A target formation energy among crystals of space group Cm that contain tellurium

Among 11 crystals of space group Cm that contain tellurium, we look for one whose formation energy is -0.2394 eV/atom, allowing 0.0200 eV/atom. Each candidate's formation energy is calculated in turn using SevenNet-l3i5+D3(BJ) in SevenNet.

What we know beforehand is the mean atomic mass of every candidate, listed here:

```
candidate     mean atomic mass (u)
GeSnBi4Te8                   146.3
BiSb2AsTe4S2                 110.2
In6Te3Se2S                   105.1
Ga6TeSe5                      78.4
Ga6TeSe2S3                    66.7
Mg3Zn2CdTe6                   90.1
BiSb5Te7Se2                  124.6
Al6TeSe2S3                    45.3
BiSb3Te6                     134.0
In6TeSe2S3                    89.2
BiSb3Te4Se2                  124.3
```

Within crystals of space group Cm that contain tellurium, those with a higher mean atomic mass have in earlier results mostly shown a higher formation energy, so the mean atomic mass serves as a guide when choosing among the candidates.

For the first candidate, Mg3Zn2CdTe6, the calculation gives -0.5857 eV/atom. As this falls short, the next choice is GeSnBi4Te8, whose mean atomic mass of 146.3 u is higher, and its result is -0.2304 eV/atom. For GeSnBi4Te8 we obtain -0.2304 eV/atom, close enough to -0.2394 eV/atom, so the search is complete after two runs.